**Screening crystals of space group Cm that contain phosphorus for a given shear modulus**

One candidate at a time, PET-MAD-S 1.6 calculations in UPET 0.3.1 give the shear modulus of 12 crystals of space group Cm that contain phosphorus, until one reaches 42.19 GPa within 0.80 GPa. Known from earlier work, the formation energy of each candidate is shown below.

| candidate | formation energy (eV/atom) |
|---|---|
| Al3In3As5P | -0.49 |
| Al2GaIn2P5 | -0.54 |
| Al7AsP6 | -0.72 |
| AlGa3Bi3P | -0.08 |
| Ag2SbPS6 | -0.17 |
| Nb4AsP3 | -1.03 |
| Al2AsP | -0.67 |
| Al3Ga2SbP4 | -0.52 |
| AlGa4Sb4P | -0.26 |
| Al2In3As2P3 | -0.49 |
| Ga2SnPbAs2P2 | -0.05 |
| In8SbAsP6 | -0.34 |

Previous work on crystals of space group Cm that contain phosphorus shows that their formation energies and shear moduli mostly move in opposite directions, which guides the selection. Starting with Al7AsP6, we obtain a shear modulus of 46.63 GPa. Since the value exceeds the target, Al2AsP follows, with a higher formation energy of -0.67 eV/atom. It yields 43.68 GPa. The result is above the target. We turn to Al3Ga2SbP4, whose formation energy is higher at -0.52 eV/atom, and obtain 42.40 GPa. The search stops here, since this crystal meets the requirement. It took three runs.